Maximum zone-centre phonon frequency without LO shift across elemental crystals: search for a target value

Among 10 elemental crystals, we look for a maximum zone-centre phonon frequency without LO shift of 178.06 cm⁻¹, to within 7.00 cm⁻¹, running PET-OMAD-S in UPET 0.3.1 for one candidate after another. Earlier calculations give the mean nearest-neighbour distance of each candidate:

```
candidate      mean nearest-neighbour distance (Å)
Bi (I4_1/amd)                               3.2247
Sn (Ia-3)                                   2.8485
Ge (Ia-3)                                   2.4505
Cu (P6_3/mmc)                               2.5186
K (hcp)                                     4.6472
Cu (R-3m)                                   2.5181
Rh (R-3m)                                   2.6635
Pt (P6_3/mmc)                               2.7384
Cd (hcp)                                    2.9556
Al (hcp)                                    2.8248
```

Guiding the choice is a trend from earlier results for elemental crystals: those with a larger mean nearest-neighbour distance mostly have a lower maximum zone-centre phonon frequency without LO shift.

First up: Rh, with a maximum zone-centre phonon frequency without LO shift of 221.03 cm⁻¹. Too high. Turning to a larger mean nearest-neighbour distance, the next candidate is Cd (2.9556 Å), which gives 101.92 cm⁻¹. Drawing a straight line through the last two points suggests a mean nearest-neighbour distance of roughly 2.7689 Å, so Pt (2.7384 Å) is next. It gives 187.05 cm⁻¹. From the last two results, a straight line points to a mean nearest-neighbour distance near 2.7613 Å. Running Al, at 2.8248 Å, gives 304.83 cm⁻¹. The result for Al moved away from the target, against the rule of thumb, so mean nearest-neighbour distance is not all that counts. The search goes on. With the value too high, Sn is tried next for its larger mean nearest-neighbour distance of 2.8485 Å. Result: 174.52 cm⁻¹. That matches the target of 178.06 cm⁻¹, so this is the crystal the search was looking for. Total: five runs.